To find a crystal with a mean nearest-neighbour distance of 1.934 Å within 0.030 Å among 9 crystals of space group I4_1md, candidates are calculated one after another with TPSS in VASP 6.6.1. The table gives the known mean atomic mass of every candidate.

\begin{tabular}{lr}
\hline
candidate & mean atomic mass (u) \\
\hline
Ga2TeS2 & 66 \\
Al2TeS2 & 49 \\
In2TeS2 & 84 \\
TaAs & 128 \\
NbAs & 84 \\
GeSnO4 & 43 \\
WAs & 129 \\
HfTiO4 & 48 \\
SiGeO4 & 27 \\
\hline
\end{tabular}

Within crystals of space group I4_1md, those with a higher mean atomic mass have mostly shown a larger mean nearest-neighbour distance in earlier results, and the selection follows this rule.

The first candidate is Ga2TeS2, with a mean nearest-neighbour distance of 2.365 Å. A value that is too high calls for a lower mean atomic mass, so SiGeO4, whose mean atomic mass is 27 u, is calculated next, giving 1.796 Å. A linear estimate from the last two results places the target near a mean atomic mass of 36 u. The closest remaining candidate is GeSnO4 (43 u), which yields 1.935 Å. This is the crystal that matches 1.934 Å, found after three runs.